At which pressure does the density of Na4IrRuO6 (C2) come to 5.990 g/cm³, within 0.020 g/cm³? This is determined with MACE-MPA-0 in MACE. Computations were restricted to 0, 2, 4 and 6 GPa.

The calculation at 0 GPa comes first and gives 5.639 g/cm³. The result is too low. It is known that pressure raises the density, which points to 2 GPa. The run at 2 GPa gives 5.766 g/cm³. A linear estimate from the last two runs puts the target at about 5.5 GPa. The nearest setting available is 6 GPa, which gives 5.999 g/cm³. This lies within tolerance, so the search stops after three runs.